Task: find the strain along [110] under uniaxial stress at which Li3PS4 (I-42m) has a volume per atom of 19.22 Å³ ± 0.01 Å³, using PBEsol in the unnamed plane-wave code. Runs can be done only at -2, -1, 0, +1 and +2 %.

The run at 0 % comes first and returns 19.15 Å³. The current result is too low. Because stretching a crystal usually gives it more volume, the step goes to +1 %. It gives 19.19 Å³. The linear estimate from the last two runs is about +1.7 %, so the next run is at +2 %, the closest available setting: 19.22 Å³. The result is close enough to 19.22 Å³, and the search ends here.